## Finding the pressure that gives ZrTiO4 (P2_1/m) a chosen volume per atom

For ZrTiO4 (P2_1/m), we look for the pressure at which the volume per atom comes to 10.77 Å³, within 0.03 Å³. Each run is a calculation with PET-OMat-S in UPET 0.3.1. Calculations are available only at the following settings: 0, 2.5, 5 and 10 GPa.

The search begins at 2.5 GPa, where the result is 10.97 Å³. The value so far is too high. Since pressure lowers the volume per atom, the next setting should lie on the side this indicates, so we try 5 GPa. It gives 10.79 Å³. The search therefore ends after two runs, since the result is within the tolerance.